At which biaxial strain in the (10-10) plane does the maximum zone-centre phonon frequency without LO shift of InN (wurtzite) come to 590 cm⁻¹, within 1 cm⁻¹? PET-MAD-S 1.6+D3(BJ) calculations in UPET 0.3.1 were used to find out. The available runs covered -2.25, -1.5, -0.75 and 0 %, and nothing in between or beyond.

The search started at 0 %, which gave 579 cm⁻¹. The initial setting was at one end of the range, and the result was too low. All remaining candidates lay on one side of it. The next run used -0.75 % and gave 584 cm⁻¹. By linear estimate from the two latest runs, the target lay near -1.65 %. The next run used -1.5 % and gave 589 cm⁻¹. This was within the tolerance, and the search ended after three runs.